Which of 13 crystals of four elements has a maximum zone-centre phonon frequency without LO shift of 752.67 cm⁻¹, within 20.00 cm⁻¹? The maximum zone-centre phonon frequency without LO shift is calculated with SevenNet-l3i5+D3(BJ) in SevenNet 0.13.0, one candidate at a time.

Values of bulk modulus for the candidates are known from earlier calculations and are given in the following table.

```
candidate	structure	bulk modulus (GPa)
PtSnSe2S2	Pm	44
Cs2ZnCdO3	Pc	60
Na2NbBiO6	R3	125
In2Cu2Se3S	C2	65
MgCd2HgSe4	Cm	48
TiSnPb2O6	P4/mmm	160
Cs2SnI3Cl3	R3m	12
LiCd5O3F5	R3m	70
K4TaSbO6	P3	43
LaLuAl2O6	P4/mmm	206
GaIn5Se5S	P3m1	30
LaTaPb2O6	R-3	101
Sc2AlGaS6	Cm	67
```

Previous results show that, for crystals of four elements, the bulk moduli and maximum zone-centre phonon frequencies without LO shift mostly rise together: a higher bulk modulus goes with a higher maximum zone-centre phonon frequency without LO shift. The choice was made accordingly. Cs2SnI3Cl3 is calculated first: 268.76 cm⁻¹. Too low. Next is Na2NbBiO6, whose bulk modulus is higher (125 GPa). Result: 777.08 cm⁻¹. The target corresponds, by a straight line through the two latest results, to a bulk modulus of about 120 GPa. LaTaPb2O6 is closest at 101 GPa. It gives 739.14 cm⁻¹. This crystal is the one sought, and the search ends here.